Which of the crystals that contain sulfur meets a maximum zone-centre phonon frequency without LO shift target

One candidate at a time, the maximum zone-centre phonon frequency without LO shift is calculated with MACE-MPA-0 in MACE until one of 13 crystals that contain sulfur gives 465.4 cm⁻¹ within 10.0 cm⁻¹. Candidates with their known mean atomic mass:

| candidate | structure | mean atomic mass (u) |
|---|---|---|
| KLi4Ag3S4 | P-43m | 43 |
| Cd4Te2SeS | P3m1 | 102 |
| Zr2HfS6 | Immm | 61 |
| AlGaS3 | R-3c | 39 |
| Pb2SeS | P2_1/m | 131 |
| Cs2Y2S3O | Pm | 69 |
| ZrP2S6 | Fdd2 | 38 |
| CsAlTeS | Pmm2 | 80 |
| AlInCu2S4 | P-3m1 | 50 |
| CdHg4TeS4 | R3m | 117 |
| Sn2Pb3Se4S | Cm | 121 |
| Li2Pd3Se8S | R-3m | 71 |
| Cd3TeSeS | Imm2 | 96 |

Earlier results for crystals that contain sulfur show that a higher mean atomic mass mostly goes with a lower maximum zone-centre phonon frequency without LO shift. This guides the choice of the next candidate.

1. For Sn2Pb3Se4S, calculated first, the result is 166.7 cm⁻¹.
2. A lower mean atomic mass should raise the result. Candidate ZrP2S6 (38 u) gives 544.5 cm⁻¹.
3. Straight-line estimate: mean atomic mass 55 u. Next: AlInCu2S4, at 50 u. Result 461.8 cm⁻¹.

This crystal meets the target within tolerance, found after three runs. End of search.